### Which of the crystals of space group P2_1/m has the formation energy we want

To find, among 14 crystals of space group P2_1/m, the one with a formation energy of -1.4587 eV/atom, within 0.0700 eV/atom, I calculated the candidates one by one using LDA in SIESTA 5.4.2. From earlier calculations, the mean nearest-neighbour distance of each candidate is already known, as the table below shows.

| candidate | mean nearest-neighbour distance (Å) |
|---|---|
| TiSeS | 2.430 |
| PbSO3 | 1.760 |
| PdPtSi2 | 2.423 |
| NiPtGe2 | 2.381 |
| Ti2CuIr | 2.518 |
| Sc2AlN3 | 2.120 |
| WSnS4 | 2.472 |
| GeSeS | 2.464 |
| TiPtSe4 | 2.522 |
| CdSnO2 | 2.125 |
| MgSnO2 | 2.032 |
| MgSb2 | 2.923 |
| Ti2CuRu | 2.472 |
| SnPbO2 | 2.221 |

Earlier results for crystals of space group P2_1/m show that those with a larger mean nearest-neighbour distance mostly have a higher formation energy, and I used this to guide the choice. To begin with I took PbSO3, which gave -1.6940 eV/atom. The value fell short, so I went on to MgSnO2, whose mean nearest-neighbour distance of 2.032 Å is larger. It came out at -2.0794 eV/atom. Contrary to the rule of thumb, MgSnO2 took the value further from the target, which shows that the mean nearest-neighbour distance does not decide everything. The search went on nonetheless. Since the result was below the target, I moved to SnPbO2, with a larger mean nearest-neighbour distance of 2.221 Å, and got -1.4177 eV/atom. That matches -1.4587 eV/atom, so this crystal is the one the search was after.